### Screening crystals that contain sulfur by mean nearest-neighbour distance

A mean nearest-neighbour distance of 2.21 Å, to within 0.02 Å, is wanted from among 12 crystals that contain sulfur. The mean nearest-neighbour distance is worked out in SevenNet with SevenNet-l3i5, one crystal at a time. The mean atomic mass of each candidate is already known and is listed below.

```json
[
  {"candidate": "Li4SO (P4/mmm)", "mean atomic mass (u)": 12.64},
  {"candidate": "Zr2Pb2Se5S (Amm2)", "mean atomic mass (u)": 102.38},
  {"candidate": "MgS (P6_3mc)", "mean atomic mass (u)": 28.18},
  {"candidate": "Au8S (F-43m)", "mean atomic mass (u)": 178.65},
  {"candidate": "Ge6Se5S (P2/m)", "mean atomic mass (u)": 71.89},
  {"candidate": "HfSiGeS6 (P2)", "mean atomic mass (u)": 52.40},
  {"candidate": "CdCu2SiS4 (Pmn2_1)", "mean atomic mass (u)": 49.48},
  {"candidate": "PtSn3Se2S6 (C2)", "mean atomic mass (u)": 75.13},
  {"candidate": "Cu3Bi2PS6 (P-3m1)", "mean atomic mass (u)": 69.33},
  {"candidate": "Hf2TeSO10 (Pmc2_1)", "mean atomic mass (u)": 48.33},
  {"candidate": "Mg6SeSO4 (P-3m1)", "mean atomic mass (u)": 26.74},
  {"candidate": "MnCdS2 (Pmn2_1)", "mean atomic mass (u)": 57.87}
]
```

Earlier results for crystals that contain sulfur show that those with a higher mean atomic mass mostly have a larger mean nearest-neighbour distance. This guides the choice here, though the rule is drawn from crystals that contain sulfur only.

First candidate: Ge6Se5S. It gives 2.81 Å. Since the value is too high, Li4SO is chosen for its lower mean atomic mass of 12.64 u. Its result is 2.20 Å. This crystal is the one sought. The search is complete after two runs.